### Finding a crystal of the required band gap among crystals that contain caesium

Which of these 8 crystals that contain caesium comes to a band gap of 7.303 eV within 0.200 eV? Candidates are taken one at a time, with TPSS calculations in Quantum ESPRESSO. These runs used structures relaxed previously with PBE. Each candidate's mean atomic mass is already on hand and is given in the table below.

| candidate | mean atomic mass (u) |
|---|---|
| CsAu3O2 (P-3m1) | 126 |
| Cs2BaZrS4 (P-3m1) | 78 |
| Cs2Au2IBr5 (Fmm2) | 119 |
| CsMnI3 (P6_3/mmc) | 114 |
| CsLiTa2O6 (Amm2) | 60 |
| CsCaF3 (cubic perovskite) | 46 |
| CsNbO3 (Amm2) | 55 |
| Cs2Ag2IBr5 (Fmm2) | 101 |

Among crystals that contain caesium, a higher mean atomic mass has mostly gone with a smaller band gap in earlier results. The search uses this as a guide.

A first run on CsLiTa2O6 returns a band gap of 2.902 eV.

Below target, hence a candidate with a lower mean atomic mass: CsCaF3, with 46 u, giving 7.348 eV.

That is the one. Two runs in all.